### On the strain along [1-100] under uniaxial stress needed for a given volume per atom in Si2Ge (P-3m1)

For Si2Ge (P-3m1), the aim is a volume per atom of 21.005 Å³, within 0.030 Å³, and the strain along [1-100] under uniaxial stress needed for it is sought through calculations with PBEsol in VASP. Runs could be performed at -2.4, -1.2, 0, +1.2 and +2.4 % and at no other settings.

To begin with, a run at 0 % gives 20.851 Å³.

Here the value was too low, and stretching a crystal usually gives it more volume. The next setting chosen on that basis was +1.2 %, giving 20.998 Å³.

Since this is within the tolerance of the target value, the search was complete after two runs.